Finding the share of Ge replaced by Si that gives Ge3N4 (P6_3/m) a chosen lattice parameter a

The question is at which share of Ge replaced by Si the lattice parameter a of Ge3N4 (P6_3/m) reaches 7.929 Å, within 0.030 Å. Calculations with PBE in Quantum ESPRESSO are used to answer it. Runs can be carried out at 0, 33.3, 66.7, 83.3 and 100 %, and at no other setting.

At 100 %, the first calculation gives 7.665 Å. The opening run, at an outermost setting, returned a value below the target. All remaining candidates lie on one side of it. The search continues with 83.3 %, which gives 7.741 Å.

A straight line through the last two runs reaches the target at about 42 %. The nearest available setting is 33.3 %, which gives 7.992 Å. The target lies between the results at 33.3 % and 83.3 %. The next run is therefore at 66.7 %, between the two. It gives 7.836 Å. No available setting meets the target of 7.929 Å. The results for 33.3 % and 66.7 % lie on either side of it. 33.3 % comes closest, at 7.992 Å. Linear interpolation places the target near 47 %.